At which strain along [110] under uniaxial stress does the volume per atom of ZnO (rock salt) reach 9.83 Å³, within 0.01 Å³? We answer this with PBEsol calculations in VASP 6.6.1. Runs are possible only at -1, 0, +1 and +2 %.

The search begins at 0 %, which gives 9.76 Å³.

The current result is too low. It is known that stretching a crystal usually gives it more volume. This points to +2 %, which gives 9.83 Å³.

The target is met within the tolerance, and the search is complete.